## Finding the biaxial strain in the (0001) plane at which GeTe (R3m) reaches a target mean nearest-neighbour distance

At which biaxial strain in the (0001) plane does the mean nearest-neighbour distance of GeTe (R3m) reach 2.8312 Å, within 0.0020 Å? We answer this with rSCAN calculations in GPAW 26.7.0. Only a fixed set of settings can be used. These are -0.75, 0, +0.75 and +1.5 %.

We start at 0 %. The result is 2.8098 Å. With the value too low, and knowing that stretching a crystal usually moves its atoms apart, we choose +1.5 %. This run gives 2.8313 Å. This is close enough to 2.8312 Å. The search ends after two runs.